Calculations with r2SCAN+rVV10 in VASP, done one candidate at a time, are used to find which of 10 crystals of space group R-3m that contain phosphorus has a mean nearest-neighbour distance of 2.82 Å within 0.02 Å.

Known values of mean atomic mass for all candidates are listed below.

| candidate | mean atomic mass (u) |
|---|---|
| P4Te3 | 72 |
| Pb4P2Te2S5 | 100 |
| GeBi2P2I2 | 115 |
| Mo2PS2 | 57 |
| Mo2PSe2 | 76 |
| K4CdP2 | 47 |
| P2Se3 | 60 |
| SrCa2P2O8 | 28 |
| P | 31 |
| Ca2P | 37 |

Earlier results for crystals of space group R-3m that contain phosphorus show that those with a higher mean atomic mass mostly have a larger mean nearest-neighbour distance. This guides the choice among the candidates. The search opens with P, whose mean nearest-neighbour distance comes out as 2.29 Å. The value is below the target. A candidate with a higher mean atomic mass, P4Te3 at 72 u, gives 2.65 Å. Joining the two latest results by a straight line points to a mean atomic mass of roughly 91 u. Pb4P2Te2S5, with 100 u, is nearest among those left and yields 2.84 Å. This is the crystal the search was looking for, found after three runs.